# Setting the strain along [001] under uniaxial stress to reach a target transverse strain in AlCo (CsCl type)

At which strain along [001] under uniaxial stress does the transverse strain of AlCo (CsCl type) come to 0.290 %, within 0.060 %? We answered this with optB88-vdW calculations in CP2K 2026.2. Only -2, -1, +1 and +2 % are available as settings for the runs.

At +2 %, the result is -0.617 %. The current result is too low. Because a crystal that is stretched in one direction usually shrinks across it, the search moved to +1 %, which gave -0.296 %.

The linear estimate is -0.8 %. The nearest setting we can use is -1 %. It gives 0.289 %. The search stops here, since the result matches 0.290 % within the tolerance.